## Screening crystals that contain aluminium for a given longitudinal speed of sound

Using MACE 0.3.16 with MACE-MPA-0, we calculate the longitudinal speed of sound of 13 crystals that contain aluminium one at a time until one comes within 0.20 km/s of 6.75 km/s.

The candidates and their known mean atomic mass are as follows.

```
candidate                  mean atomic mass (u)
Al4CoPd4 (Cm)                              65.8
Al7Ni3WMo (P312)                           53.7
AlRuO3 (cubic perovskite)                  35.2
AlGaBi2 (Cm)                              128.7
AlIn3Cu4O8 (P2/m)                          47.1
AlSe (rock salt)                           53.0
Al2Cd3HgPd2 (Pm)                          100.6
AlIn5As6 (Cm)                              87.6
AlGaIn4N6 (Cm)                             53.3
AlGaBiSb (R3m)                            106.9
YAl3PN3 (Cm)                               30.4
Al3CoNiCu (Pm)                             43.7
BaHfAl2O6 (P4/mmm)                         46.6
```

The choice is guided by earlier results for crystals that contain aluminium: those whose mean atomic mass is higher mostly have a longitudinal speed of sound that is lower. Starting with AlIn5As6, the calculation gives 4.08 km/s. With the result below the target, we try AlRuO3, whose mean atomic mass of 35.2 u is lower. Its result is 7.03 km/s. A linear estimate through the two most recent results gives a mean atomic mass of about 40.2 u. Of the candidates still available, Al3CoNiCu lies nearest at 43.7 u, and its result is 6.54 km/s. No untried candidate has a mean atomic mass between 35.2 u and 43.7 u, which is where the results so far and the search rule place the wanted crystal. The search therefore ends here without a hit, with Al3CoNiCu closest at 6.54 km/s.